## SiGeSn2 (Pmm2): mean nearest-neighbour distance against biaxial strain in the (100) plane

This run series determines the biaxial strain in the (100) plane at which the mean nearest-neighbour distance of SiGeSn2 (Pmm2) reaches 2.5646 Å, within 0.0010 Å. Each run is a PBEsol calculation in VASP. Only the settings -0.75, 0, +0.75 and +1.5 % are available for runs.

A first calculation is made at 0 %. It returns 2.5493 Å.

The value so far is too low. Since stretching a crystal usually moves its atoms apart, the next setting is taken from the side this points to. That setting is +1.5 %. It gives 2.5646 Å.

The result matches the target of 2.5646 Å within the tolerance. No further runs are needed.